For ZrNiSn (half-Heusler), the question was which biaxial strain in the (001) plane would bring the mean nearest-neighbour distance to 2.63 Å, within 0.01 Å. Runs with LDA in CP2K were made to settle it. The available settings were -2, -1, 0, +1 and +2 %, and no calculations were made between or beyond them.

The search started with a run at 0 %, which gave 2.60 Å. At this stage the value was too low. It is known that stretching a crystal usually moves its atoms apart. The search therefore continued with +2 %, and the result was 2.63 Å. This fell within the tolerance, so the search was complete after two runs.